For WSnO5 (Pm), the volume per atom depends on the pressure. The aim is to find the setting that gives 13.5 Å³ within a tolerance of 0.1 Å³, and PET-OMat-S calculations in UPET are used for this. It is assumed that runs are possible at 0, 5, 10, 15 and 20 GPa and at no other settings.

First, the calculation is carried out at 20 GPa. The result is 12.2 Å³. It is known that pressure lowers the volume per atom. With the current value too low, the setting is therefore moved to 10 GPa, and 12.9 Å³ is obtained. Drawing a straight line through the two most recent results places the target at about 1.4 GPa. The calculation is carried out at 0 GPa, the setting closest to this, giving 14.2 Å³. The linear estimate from the last two runs is about 5.4 GPa. Since 5 GPa is the nearest available setting, it is chosen, and it gives 13.5 Å³. The result agrees with the target within the tolerance, so the search is stopped after four runs.